Locating the biaxial strain in the (0001) plane at which ZnCdTe2 (P3m1) attains a target density

Using GPAW at the PBEsol level, we search for the biaxial strain in the (0001) plane at which ZnCdTe2 (P3m1) attains a density of 5.848 g/cm³, to within 0.009 g/cm³. The settings considered here are limited to -0.8, 0, +0.8 and +1.6 %.

Starting at +1.6 %, we obtain 5.720 g/cm³.

The result to date is too low. It is established that stretching a crystal usually lowers its density, so the search continues with 0 %, for which a value of 5.843 g/cm³ is obtained. This value meets the target within the tolerance, and no further calculations are required.